## Finding the strain along [001] under uniaxial stress that gives MgO (rock salt) a set band gap

The aim is to find the strain along [001] under uniaxial stress that gives MgO (rock salt) a band gap of 6.510 eV, to within 0.010 eV. We run calculations with HSE06 in VASP to find it. The crystal structures were relaxed with r2SCAN before these calculations. The runs are limited to -2, -1, 0, +1 and +2 %.

We begin with a run at −2 %. It gives 6.678 eV. The search started at one end of the range, and the result was too high. That leaves only the settings on one side. I chose 0 % for the next run. The result was 6.594 eV. Fitting a straight line to the last two runs, we expect the target at about +2.0 %. We run at +2 %, as close as we can get. The result is 6.426 eV. We draw a straight line through the last two results. It meets the target at about +1.0 %. So we run at +1 %, the closest available setting, and get 6.511 eV. This result is within the tolerance. The search took four runs in total.